The target is a volume per atom of 11.56 Å³ for ZnO (zinc blende), with an accepted deviation of 0.01 Å³. The required strain along [111] under uniaxial stress is found from a series of SCAN calculations in VASP. Calculations can be performed only at -4.5, -3, -1.5 and 0 %.

The first run is made at 0 % and gives 11.78 Å³.

Because stretching a crystal usually gives it more volume and the current value is too high, -3 % is chosen for the next run. It yields 11.61 Å³.

A straight line through the last two runs reaches the target at about -3.9 %. The nearest available setting, -4.5 %, is used next and gives 11.56 Å³.

With this result inside the tolerance, the search is complete after three runs.

The table below lists each run described above, in the order of execution.

| strain (%) | volume per atom (Å³) |
|---|---|
| 0 | 11.78 |
| -3 | 11.61 |
| -4.5 | 11.56 |